The question was at which biaxial strain in the (0001) plane the volume per atom of GeSiC2 (R3m) would reach 12.702 Å³, within 0.020 Å³, and we answered it with GFN1-xTB calculations in tblite. Only the settings 0, +0.8, +1.6 and +2.4 % are admissible for the calculations.

Our first try was at 0 %, which came out at 12.207 Å³. Since stretching a crystal usually gives it more volume, and our value was too low, we went to +0.8 % next. It came out at 12.367 Å³. Going by a straight line through the two latest results, the target sat at roughly +2.47 %. The closest setting on offer was +2.4 %, which came out at 12.694 Å³. That landed within the tolerance, which ended the search.